Out of 11 crystals of space group Cmmm that contain platinum, the goal is one with a mean nearest-neighbour distance of 2.5983 Å, within 0.0090 Å. Candidates are calculated one after another with PET-OMat-S in UPET 0.3.1. The mean atomic mass of each candidate, known in advance, is listed here.

| candidate | mean atomic mass (u) |
|---|---|
| CoNi2Pt | 92.8 |
| Ag2Pt3Ru5 | 130.6 |
| Fe2Co3Pt | 80.6 |
| MnNi2Pt | 91.9 |
| NiCu2Pt | 95.2 |
| Ba2Pd5Pt5 | 148.5 |
| Mn3Co2PtGe6 | 76.1 |
| CaAgPt4 | 154.7 |
| Al8CoCuPt2 | 60.7 |
| Co2NiPt | 92.9 |
| YNi2Pt3 | 131.9 |

Among crystals of space group Cmmm that contain platinum, a higher mean atomic mass has mostly gone together with a larger mean nearest-neighbour distance in earlier results, and we can use that to pick candidates.

The first candidate is Mn3Co2PtGe6, and its mean nearest-neighbour distance comes out at 2.4913 Å. Too low. A higher mean atomic mass should help, so NiCu2Pt is next, with a mean atomic mass of 95.2 u, and it gives 2.6001 Å. So this crystal is the one, found after two runs.